Which of 10 crystals that contain sulfur has a maximum zone-centre phonon frequency without LO shift of 226.09 cm⁻¹, within 4.00 cm⁻¹? To answer this, the maximum zone-centre phonon frequency without LO shift was calculated one candidate at a time using AM05 in SIESTA.

For each of the candidates, the bulk modulus had already been calculated previously, and the values are listed below.

```
candidate   structure  bulk modulus (GPa)
Mg3HgSe2S2       Cmm2                52.0
Pb3SeS2         P-3m1                54.4
Sn5Te4S        I4/mmm                49.5
CdCuS2           P3m1                66.2
GeSn2S3         P-3m1                61.7
Ta2SbPS2           Cm                89.2
Zn2HgS3          P3m1                65.4
Zn6Se5S          P3m1                71.8
Mg3PbSe2S2       Cmmm                61.1
SrCu2S2        I4/mmm                78.5
```

For crystals that contain sulfur, earlier results indicate that a higher bulk modulus usually goes together with a higher maximum zone-centre phonon frequency without LO shift. This helped in deciding which candidate to try.

Starting with SrCu2S2, the maximum zone-centre phonon frequency without LO shift comes out as 308.80 cm⁻¹. Because the last result is too high, GeSn2S3 was taken next, as its bulk modulus of 61.7 GPa is lower, and the calculation gives 239.02 cm⁻¹. The last two results give a straight line that reaches the target at a bulk modulus of roughly 58.6 GPa, and Mg3PbSe2S2, whose bulk modulus of 61.1 GPa is nearest among those left, gives 291.51 cm⁻¹. The value for Mg3PbSe2S2 moved away from the target instead of toward it, so the bulk modulus is not the whole story, and further candidates were tried. Because the last result is too high, Sn5Te4S was taken next, as its bulk modulus of 49.5 GPa is lower, and the calculation gives 177.91 cm⁻¹. A linear estimate from the last two results places the target near a bulk modulus of 54.4 GPa. Among the candidates left, Pb3SeS2 is closest at 54.4 GPa, and its result is 227.56 cm⁻¹. That is within the tolerance, which identifies this crystal as the one being searched for.